## Which biaxial strain in the (001) plane gives the wanted in-plane stress for Si3GeC2 (Cc)

At which biaxial strain in the (001) plane does the in-plane stress of Si3GeC2 (Cc) equal -2.9 GPa, within 0.7 GPa? Calculations with CHGNet 0.3.0 in the chgnet package settle it. The search is limited to -2.4, -1.2, +1.2 and +2.4 %. Runs cannot be made at any other setting.

A first calculation at +2.4 % gives 6.9 GPa. The value so far is too high. It is known that more stretching needs more tensile stress. The next setting is therefore -1.2 %. It gives -3.4 GPa. This lies within the tolerance. The search took two runs. Interpolation between the runs puts exactly -2.9 GPa at about -1.03 %.